# Thickness of a film with (001) faces needed to reach a target net spin moment per atom in CoRh (C2/m)

Using PBEsol in SIESTA 5.4.2, we determine at which thickness of a film with (001) faces the net spin moment per atom of CoRh (C2/m) comes to 1.09 μB, within 0.02 μB. For this question, results exist at 4.3, 8.6, 12.9 and 17.3 Å only.

The search starts at 8.6 Å, and the value there is 1.25 μB. Too high so far. A second point is needed to see the direction, and the run at 17.3 Å gives 1.08 μB. The value is within the tolerance, which completes the search after two runs.